Setting the volume per atom of SnSiO4 (P2_1) by biaxial strain in the (001) plane

I ran PBEsol in VASP to find the biaxial strain in the (001) plane at which SnSiO4 (P2_1) reaches a volume per atom of 18.120 Å³. The tolerance was 0.050 Å³. The runs are limited to 0, +1, +2 and +3 %.

The first run, at 0 %, gives 17.970 Å³. Right now the value is too low. Since stretching a crystal usually gives it more volume, I moved to +1 %. The value there is 18.228 Å³. The target of 18.120 Å³ lies between the results for 0 % and +1 %. These two are neighbouring settings. Neither result is within the tolerance. The closer one is +1 %, with 18.228 Å³. A straight line between the two results would reach the target at about +0.6 %.